Goal: which of 13 crystals of three elements has a band gap of 1.116 eV, within 0.200 eV? Band gap calculated one candidate at a time, with HSE06@PBE in GPAW 26.7.0. Before these runs, all structures were relaxed with PBE.

Mean atomic mass is already known for every candidate. Listed below.

\begin{tabular}{lr}
\hline
candidate & mean atomic mass (u) \\
\hline
MgZnO2 (Cmmm) & 30.42 \\
NaAgCl2 (R-3m) & 50.44 \\
YTaO4 (P-4m2) & 55.64 \\
CdHgS2 (C2) & 94.28 \\
LiAgCl2 (Pmn2\_1) & 46.43 \\
Ga2Se2S (P1) & 65.89 \\
K2PtI6 (Fm-3m) & 114.96 \\
Ba3CaF8 (Pm-3m) & 50.34 \\
Y3AlO6 (R3) & 38.97 \\
CaMg2Sb2 (P-3m1) & 66.44 \\
Cs3RbCl4 (I4/mmm) & 78.25 \\
RbAsF6 (R-3) & 34.30 \\
GaAlAs2 (C222) & 61.64 \\
\hline
\end{tabular}

Among crystals of three elements, earlier results link a higher mean atomic mass to a smaller band gap in most cases. The choice follows this.

CaMg2Sb2 first. Result: 1.441 eV.

The value is too high. With a higher mean atomic mass of 78.25 u, Cs3RbCl4 is next and gives 6.201 eV.

Cs3RbCl4 moved away from the target, against the rule of thumb. So mean atomic mass is not all that counts. Search continues. Over target, so higher mean atomic mass next. Candidate K2PtI6, mean atomic mass 114.96 u. Result: 1.121 eV.

That matches the target of 1.116 eV. This is the crystal we looked for.